One of 13 crystals that contain chromium is to be identified whose degree of spin polarisation near the Fermi level comes to 85 %, within 3 %. The candidates are calculated in turn with LDA in SIESTA. The crystal structures had previously been relaxed with rev-vdW-DF2.

The candidates are listed below with their mean atomic mass, which is known beforehand.

| candidate | structure | mean atomic mass (u) |
|---|---|---|
| Zn3CrTl2Se4 | P-4m2 | 97.3 |
| TaCrTe4 | P2/m | 123.9 |
| CrRuBr3Cl3 | R3 | 62.4 |
| Cr2Ge2O5 | P-3m1 | 36.6 |
| CrSbS3 | P3m1 | 54.0 |
| CrTl2Ni3Se4 | P-4m2 | 95.3 |
| MnCrBr3Cl3 | R3 | 56.6 |
| CrPtSe4 | P2/m | 93.8 |
| CrPtTe4 | P2/m | 126.2 |
| CrTe2 | P-3m1 | 102.4 |
| CrAsSe4 | P2/m | 73.8 |
| CrSeS | P3m1 | 54.3 |
| CrS2 | CdI2 type | 38.7 |

In earlier results for crystals that contain chromium, the mean atomic mass and the degree of spin polarisation near the Fermi level mostly move in opposite directions, a higher mean atomic mass corresponding to a lower degree of spin polarisation near the Fermi level. This trend directs the search. Starting with TaCrTe4, one obtains 1 %. Since the value is too low, the search moves to a lower mean atomic mass and takes CrSbS3 (54.0 u), which yields 87 %. The crystal sought has thereby been found, after two runs in total.